**Search over strain along [111] under uniaxial stress for a target Debye temperature in BP (zinc blende)**

For BP (zinc blende) we set out to find the strain along [111] under uniaxial stress at which its Debye temperature reaches 1051.56 K, within 1.00 K, by calculation with PBEsol in Quantum ESPRESSO. Only the settings -2.4, -1.2, 0, +1.2 and +2.4 % were available for runs, and no values between them have been computed.

The search opened with a run at -2.4 %, which gave 1076.25 K.

Since the first result was too high and had come from a setting at the edge of the range, every remaining candidate lay on a single side of it. The search moved to -1.2 %, and this run gave 1070.95 K.

A straight line through the last two runs reaches the target at about +3.2 %. The nearest available setting is +2.4 %, and the run there gave 1051.90 K.

This lies within the tolerance, so the search ended here after three runs.